Strain along [11-20] under uniaxial stress needed for a target mean nearest-neighbour distance in SrPbCl4 (R-3m)

Search over strain along [11-20] under uniaxial stress for SrPbCl4 (R-3m). Goal: mean nearest-neighbour distance = 3.048 Å within 0.002 Å. Runs: PBE, the unnamed code. Runs are available only at 0, +1.5, +3 and +4.5 %.

The first calculation, at +3 %, gives 3.023 Å. Too low. One run does not show the direction, so a second run at 0 %: 3.048 Å. This is within the tolerance around the target of 3.048 Å, so the search ends here after two runs.